# Target density for Co2CuAg (Cm): search over share of Co replaced by Rh

The aim is to find the share of Co replaced by Rh at which the density of Co2CuAg (Cm) reaches 10.890 g/cm³, within 0.080 g/cm³. This is determined by calculations with PBEsol in the unnamed plane-wave code. Runs can be performed at 0, 25, 50, 75 and 100 %, and at no other setting.

Starting at 25 %, the calculation returns 10.143 g/cm³. The value is too low. One run does not indicate the direction, so a second run follows at 75 %, giving 10.911 g/cm³. The result agrees with the target of 10.890 g/cm³ within the tolerance, so no further runs were made. By interpolation between the runs, the value 10.890 g/cm³ corresponds to about 73.6 %.